Using VASP with PBEsol, candidates from 13 crystals that contain gallium are calculated one by one until the minimum direct gap matches 1.13 eV within 0.07 eV. From earlier calculations, the volume per atom is already known for each candidate:

| candidate | volume per atom (Å³) |
|---|---|
| AlGa2Sb3 (Cm) | 28.85 |
| Al2Ga2InP5 (I-4m2) | 21.24 |
| Ga5In3N8 (P3m1) | 12.87 |
| BaGaBO3F2 (P6_3/m) | 12.22 |
| Li5GaTeN2 (P4/mmm) | 15.44 |
| ScAl2GaSe6 (R3) | 21.46 |
| LaGaAu2O4 (C2/m) | 15.41 |
| ScGaBN3 (Cm) | 10.13 |
| ScGa2In3As6 (Cm) | 26.27 |
| YGa2N3 (P-3m1) | 11.04 |
| ScGaAsP (R3m) | 24.13 |
| Ga2Sb2As3P (Pm) | 25.61 |
| Ga5InN6 (C2/m) | 10.03 |

To pick the next candidate, we use a trend seen in earlier results for crystals that contain gallium: a larger volume per atom mostly comes with a smaller minimum direct gap.

As a first candidate, Ga2Sb2As3P gives 0.79 eV.

The result is too low, so the search moves to a smaller volume per atom. For ScGaAsP, with 24.13 Å³, the value is 1.18 eV.

Since the result lies within the tolerance, the search is over and this crystal is the one sought.